For ZnAu2SiS4 (I-42m), the mean nearest-neighbour distance depends on the pressure. This search finds the pressure that gives a mean nearest-neighbour distance of 2.2432 Å, within 0.0030 Å. The calculations are done with r2SCAN in VASP. Calculations are restricted to the settings 0, 2, 4 and 6 GPa.

Run one uses 4 GPa. It yields 2.2351 Å. The current value is too low. It is known that pressure usually brings the atoms closer together. The search therefore moves to 0 GPa, which gives 2.2635 Å. Fitting a straight line to the last two runs gives an estimate of 2.9 GPa. The run is made at 2 GPa, the nearest available setting. The result is 2.2486 Å. The results for the neighbouring settings 2 GPa and 4 GPa enclose the target of 2.2432 Å. Both lie outside the tolerance. The workflow reports 2 GPa as the closest, with 2.2486 Å. A straight line through the two results crosses the target at about 2.8 GPa.